The question was at which biaxial strain in the (0001) plane the minimum direct gap of Li2TaNbO6 (R3) reaches 3.582 eV, within 0.004 eV. We answered it with PBEsol calculations in Quantum ESPRESSO 7.5. Runs were only possible at -1.6, -0.8, 0, +0.8 and +1.6 %.

A first run was made at 0 % and gave 3.605 eV. The value was above the target. Since the direction was not yet known, we tried +0.8 % next and got 3.579 eV. That result met the target of 3.582 eV, and no further runs were made. Interpolated between the runs, exactly 3.582 eV would be reached at about +0.708 %.